# Screening of crystals that contain zirconium for a target effective electron mass

To identify a crystal with an effective electron mass of 1.1 mₑ (tolerance 0.1 mₑ) among 12 crystals that contain zirconium, PBEsol calculations were run in CP2K for one candidate at a time. The table below gives the band gap for each candidate, as obtained in previous calculations.

\begin{tabular}{lrr}
\hline
candidate & structure & band gap (eV) \\
\hline
CaZr2PbO6 & P4mm & 2.8 \\
Zr3HfO8 & C222 & 4.0 \\
ZrSnPb2O6 & P4mm & 2.2 \\
ZrGeO3 & Amm2 & 2.4 \\
La4Zr2HfO12 & R-3 & 4.1 \\
Sr2ZrTiO6 & Pmm2 & 2.5 \\
ZrSiN2F2 & Fdd2 & 3.0 \\
ZrHfPb2O6 & P4mm & 2.2 \\
ZrSnO3 & P4mm & 1.4 \\
La4ZrHf2O12 & R-3 & 4.1 \\
ZrHfGeSnO8 & Pm & 1.7 \\
ZrHf2GeO8 & Pm & 3.8 \\
\hline
\end{tabular}

Earlier results for crystals that contain zirconium showed that those with a larger band gap mostly had a larger effective electron mass. This guided the choice of candidates.

Starting with ZrHf2GeO8, we obtained 0.7 mₑ. The result was too low, so a crystal with a larger band gap was chosen next: La4Zr2HfO12, with a band gap of 4.1 eV. It gave 1.1 mₑ. This crystal was therefore the one sought, and the search ended.